**Search among crystals of space group P6_3/mmc for a given mean nearest-neighbour distance**

We search 13 crystals of space group P6_3/mmc for a mean nearest-neighbour distance of 2.5453 Å, within 0.0300 Å. One candidate is calculated at a time, with PET-OMat-S in UPET 0.3.1. The table lists the mean atomic mass of each candidate. These values are already known.

| candidate | mean atomic mass (u) |
|---|---|
| Nb2GeC | 67.61 |
| CaTaTe3 | 120.77 |
| Ti3CrC2 | 36.60 |
| RbVCl3 | 48.55 |
| HfOs2 | 186.32 |
| Mo2AlN | 58.22 |
| CaCuBi | 104.20 |
| LiB | 8.88 |
| Zr2HfC | 93.24 |
| Ga2Re | 108.55 |
| Nb2RuC | 74.72 |
| CsCuBr3 | 87.23 |
| Ti2AlC | 33.68 |

The choice follows a trend seen in earlier results for crystals of space group P6_3/mmc. When the mean atomic mass is higher, the mean nearest-neighbour distance is mostly larger too.

We start with Mo2AlN. It gives 2.3118 Å.

Too low. We pick a candidate with a higher mean atomic mass, Zr2HfC (93.24 u). The result is 2.5424 Å.

This crystal meets the target of 2.5453 Å. The search ends here.